Among 12 crystals of space group R-3m that contain sulfur, we look for one with a Debye temperature of 306.23 K, to within 10.00 K. Candidates are calculated one after another with PET-OMat-S in UPET.

For each candidate, the volume per atom is already available from previous calculations:

| candidate | volume per atom (Å³) |
|---|---|
| Sn2SeS | 26.4 |
| VSn3S8 | 23.4 |
| Zn2Cr3AlS8 | 18.1 |
| TiSn3S8 | 23.4 |
| Ti2Ni3S2 | 13.5 |
| LiAlS2 | 16.0 |
| LiScS2 | 18.0 |
| Ge2SeS | 21.4 |
| Pb2SeS | 28.5 |
| In2SN | 17.5 |
| FeNi4S8 | 16.3 |
| CdPb3Se2S2 | 26.8 |

For crystals of space group R-3m that contain sulfur, earlier results indicate that the Debye temperature is mostly lower where the volume per atom is larger. The choice of candidates follows this trend.

The search begins with CdPb3Se2S2, which gives 168.93 K.

Too low. Next is a crystal with a smaller volume per atom, namely Ge2SeS (21.4 Å³), which gives 311.15 K.

This crystal meets the target 306.23 K within the tolerance, so it is the one sought. The search ends after two runs.